### Finding the pressure at which Si3GeSnC3 (P3m1) reaches a target change in volume per atom

At which pressure does the change in volume per atom of Si3GeSnC3 (P3m1) reach -3.470 %, within 0.200 %? This section answers the question with rev-vdW-DF2 calculations in Quantum ESPRESSO. Calculations are available only at 1.5, 3, 4.5 and 6 GPa.

The search starts at 6 GPa, where the result is -6.027 %. A value that is too low at the extreme setting of the range leaves only one direction open. The search continued with 4.5 GPa and obtained -4.761 %.

From a linear estimate through the last two points, the target lies at about 3.0 GPa. The next run therefore uses 3 GPa and gives -3.370 %. The search ends at 3 GPa with a value of -3.370 %, which lies within the tolerance.